For CdGeI6 (single layer) we set out to find the biaxial strain in its plane at which its band gap reaches 0.51 eV, within 0.01 eV, by calculation with PBE+rVV10L in VASP. The structures used here were relaxed beforehand with PBEsol. The calculations could only be carried out at -0.8, 0, +0.8 and +1.6 %, so the answer has to be read from these settings.

Our starting point was 0 %, where the calculation gave 0.43 eV. Since the value was below the target and one run alone gave no indication of direction, we tried −0.8 % next and obtained 0.39 eV. The last two runs, joined by a straight line, point to about +1.60 %. At +1.6 %, the nearest setting we could use, the calculation gave 0.52 eV. That is close enough to the target of 0.51 eV, and no further runs were needed.